# Target density among crystals of space group I4/mmm that contain carbon

This page records a search among 12 crystals of space group I4/mmm that contain carbon for a density of 3.7 g/cm³, within 0.3 g/cm³. Each candidate is calculated in turn with PBEsol in the unnamed code. For each candidate, the mean atomic mass is known beforehand. These values are listed here.

| candidate | mean atomic mass (u) |
|---|---|
| LaRh2B2C | 63.1 |
| Ti3CN2 | 30.6 |
| HfTi2CN2 | 52.4 |
| Hf4CN2 | 107.7 |
| Zr4As4C | 75.2 |
| TiTa3C4 | 79.8 |
| Sc2BC2 | 24.9 |
| HfTa2C3 | 96.1 |
| ZrTa2C3 | 81.5 |
| TiTa2C3 | 74.3 |
| Ta3NbC2N2 | 86.0 |
| AlGa2C2 | 38.1 |

Previous calculations on crystals of space group I4/mmm that contain carbon mostly show a higher density for those with a higher mean atomic mass. The search was guided accordingly. Hf4CN2 is calculated first, and its density comes out as 13.4 g/cm³. The value lies above the target, and a candidate with a lower mean atomic mass is taken: AlGa2C2 (38.1 u), which gives 5.3 g/cm³. The result is above the target. Sc2BC2, whose mean atomic mass is lower (24.9 u), is calculated next, and 3.6 g/cm³ is obtained. Since the result lies within the tolerance of the target, the search among the crystals is ended here, after three runs.